### Search among films with (110) faces for a specified electron affinity

The aim is to identify, among 12 films with (110) faces, one whose electron affinity equals 0.89 eV within 0.10 eV. Each candidate is calculated separately in GPAW using r2SCAN. Previous calculations give the following values of the band gap for the candidates.

```
candidate      crystal structure             film  band gap (eV)
Cd3SeS2(110)              Cmc2_1           18.8 Å           1.75
InSb(110)            zinc blende            4.7 Å           1.30
Si2N2O(110)               Cmc2_1           14.2 Å           4.37
ZrO2(110)               I4_1/amd            7.1 Å           3.75
ZrCoBi(110)         half-Heusler            8.8 Å           0.33
AlAs(110)            zinc blende            4.0 Å           2.34
Mg2Si(110)          antifluorite            9.0 Å           0.76
Cd3TeSe2(110)             Cmc2_1            8.7 Å           1.91
SnC(110)             zinc blende  7.2 Å, H-capped           2.46
Cs2PtBr6(110)              Fm-3m           15.0 Å           1.55
KCl(110)               rock salt           13.3 Å           5.16
BAs(110)             zinc blende           15.2 Å           0.54
```

In earlier results for films with (110) faces, those with a larger band gap have, for the most part, a smaller electron affinity. The selection of candidates takes this into account.

1. Cs2PtBr6(110) is taken as the starting candidate, and its electron affinity is found to be 5.10 eV.
2. Too high, so KCl(110) is tried next, with a larger band gap of 5.16 eV. Its result is 0.92 eV.

This is close enough to the target of 0.89 eV, and the search concludes with this crystal after two runs.